Finding the pressure that gives Ti2MnFeO6 (R3) a chosen lattice parameter c

Task: find the pressure that brings the lattice parameter c of Ti2MnFeO6 (R3) to 13.7699 Å. The result may deviate by 0.0070 Å. We compute with PBEsol in the unnamed plane-wave code. We can run the calculation at 0, 1.5, 3 and 4.5 GPa, and at no other setting.

First run: at 0 GPa, the value is 13.8170 Å.

The value so far is too high. We know that pressure usually shortens the lattice parameters. The next setting is therefore 1.5 GPa. It gives 13.7839 Å.

This moved toward the target but did not reach it. The next setting is 4.5 GPa, beyond the last. It yields 13.7203 Å.

The results at 1.5 GPa and 4.5 GPa bracket the target. We try 3 GPa, which lies in between. The value is 13.7509 Å.

No available setting meets the target of 13.7699 Å. It falls between the results for 1.5 GPa and 3 GPa. These two settings are neighbours. Neither is close enough. The nearer one is 1.5 GPa at 13.7839 Å. Linear interpolation puts the target near 2.1 GPa.